**Choosing the share of Si replaced by Ge that gives PdSi (Pnma) a target lattice parameter c**

The task in this exercise is to find the share of Si replaced by Ge that brings the lattice parameter c of PdSi (Pnma) to 6.1842 Å, to within 0.0060 Å, using PBEsol as implemented in VASP. Calculations are available only at the following settings: 0, 25, 50, 75 and 100 %.

A first calculation at 25 % returns 6.1171 Å.
The value is too low, but one result does not show the direction. A second run at 0 % gives 6.0761 Å.
Fitting a straight line to the last two results puts the target at roughly 66 %. Running at 75 %, the nearest setting, gives 6.1864 Å.
Since this result is within the tolerance of the target, no further run is needed.